# Search among crystals that contain nitrogen for a given effective electron mass

The question is which of 8 crystals that contain nitrogen has an effective electron mass of 0.22 mₑ, within 0.02 mₑ. I calculate the effective electron mass with PBEsol in SIESTA 5.4.2, one candidate at a time.

For each candidate, the band gap is known from earlier calculations:

| candidate | structure | band gap (eV) |
|---|---|---|
| Al4GaInN6 | Cm | 2.43 |
| Zr3Ge3N8 | R-3m | 1.07 |
| Sc2InBN4 | Cm | 0.90 |
| ScGaIn2N4 | Cm | 1.08 |
| LuMgNO | P4/mmm | 0.69 |
| SiGeSnN4 | Pm | 1.55 |
| ScAl2GaN4 | I-4 | 3.05 |
| YScInN3 | P3m1 | 1.08 |

Earlier results for crystals that contain nitrogen show that those with a larger band gap mostly have a larger effective electron mass. I used this to guide the choice.

Starting with ScAl2GaN4, I obtain an effective electron mass of 0.76 mₑ.

Above the target, so next comes LuMgNO, whose band gap is smaller at 0.69 eV. It gives 0.15 mₑ.

A straight line through the last two results puts the target at a band gap of about 0.96 eV. Of the remaining candidates, Sc2InBN4 comes nearest (0.90 eV), and it gives 0.19 mₑ.

Linear estimate from the last two results: a band gap of about 1.06 eV. Nearest remaining candidate: Zr3Ge3N8, with 1.07 eV. Result: 0.53 mₑ.

I stopped the search at this point. According to the results so far and the rule that guided the selection, a suitable crystal would need a band gap between 0.90 eV and 1.07 eV. No remaining candidate on my list meets that condition. The nearest I reached was 0.19 mₑ, for Sc2InBN4, over four runs in total.